Target: a density of 5.414 g/cm³ for MnGeO3 (R-3), within 0.009 g/cm³. To get there, the biaxial strain in the (0001) plane is changed and each run is calculated in LAMMPS with rigid-ion Morse. Runs can be done only at 0, +0.8, +1.6 and +2.4 %.

Starting at 0 %, the calculation gives 5.536 g/cm³.

Stretching a crystal usually lowers its density. With the value too high, that points to +1.6 % as the next setting. Result: 5.415 g/cm³.

This meets the target of 5.414 g/cm³. Search ends.